**Selecting among films that contain oxygen by their electron affinities**

Among 10 films that contain oxygen, I look for an electron affinity of 3.1 eV within 0.1 eV. Each candidate is calculated in turn with TPSS in VASP 6.6.1. The structures used here had been relaxed beforehand with PBE, a different method. The band gap of each candidate is known from earlier calculations and is listed in the table below.

| candidate | crystal structure | film | band gap (eV) |
|---|---|---|---|
| HfSiO4(10-10) | P6_3mc | 5.1 Å | 4.7 |
| V2Cd2O7(110) | C2/m | 16.6 Å | 2.6 |
| SnO2(110) | – | 7 Å, Sn at the surface | 1.7 |
| Al2O3(100) | C2/m | 17.4 Å | 4.3 |
| Zr2SnO6(010) | – | 8 Å, Sn at the surface | 1.8 |
| LiBiO3(11-20) | R-3c | 5.5 Å | 0.5 |
| MgO(10-10) | wurtzite | 8.6 Å | 3.0 |
| TiZnO3(0001) | R-3 | 9.4 Å | 3.3 |
| LiTaO3(11-20) | R3c | 10.4 Å | 3.6 |
| MgSiO3(0001) | R-3 | 18.3 Å | 4.3 |

Earlier results for films that contain oxygen show that those with a larger band gap mostly have a smaller electron affinity. I use this trend to guide the choice of the next candidate.

1. I start with Zr2SnO6(010), whose electron affinity comes out as 4.0 eV.
2. Too high. A crystal with a larger band gap comes next, namely V2Cd2O7(110) at 2.6 eV, which gives 4.5 eV.
3. Contrary to the rule of thumb, V2Cd2O7(110) lies further from the target, which shows that the band gap alone does not decide the outcome. With the result above the target, I move to LiTaO3(11-20), whose band gap of 3.6 eV is larger. The calculation gives 3.1 eV.

LiTaO3(11-20) meets the target with 3.1 eV, reached after three runs.